Among 9 crystals of the NiAs type, a crystal with a lattice parameter a of 3.761 Å (tolerance 0.020 Å) is sought. Candidates are calculated one after the other with PBEsol using the unnamed code. For each candidate, the mean atomic mass is available in advance, as shown below.

```
candidate	mean atomic mass (u)
NiBi	133.8
TlF	111.7
TlCl	119.9
NiAs	66.8
BiRh	155.9
NiSb	90.2
CoSb	90.3
BaO	76.7
SnAu	157.8
```

For crystals of the NiAs type, a larger lattice parameter a has mostly been found together with a higher mean atomic mass in earlier results, and candidates are chosen on this basis. Starting with SnAu, the result is 4.333 Å. The value exceeds the target. Next, NiSb is chosen for its lower mean atomic mass (90.2 u), and 3.917 Å is obtained. As the value lies above the target, NiAs is selected, having a lower mean atomic mass of 66.8 u. It gives 3.598 Å. By a straight line through the last two points, the target lies near a mean atomic mass of 78.8 u. BaO, with 76.7 u, comes closest and gives 3.772 Å. This crystal is accordingly taken as the one that was looked for, and no further crystals are examined.